To find the biaxial strain in the (001) plane at which the mean nearest-neighbour distance of Ni2SiGe (P2_1) comes to 2.3537 Å (within 0.0009 Å), I did a series of PET-OMat-S calculations with UPET. Only -2.4, -1.6, -0.8 and 0 % are available as settings for these runs.

The run at 0 % came first, with 2.3715 Å. With the current value too high, and given that stretching a crystal usually moves its atoms apart, the sensible next step was -1.6 %. It produced 2.3590 Å. The last two runs, joined by a straight line, point to roughly -2.28 %. I used -2.4 %, the closest available, and it gave 2.3532 Å. This lands close enough to the target of 2.3537 Å, and the search ended after three runs.

I have put every run mentioned above into the table below, listed in the order they were carried out.

```
strain (%),mean nearest-neighbour distance (Å)
0,2.3715
-1.6,2.3590
-2.4,2.3532
```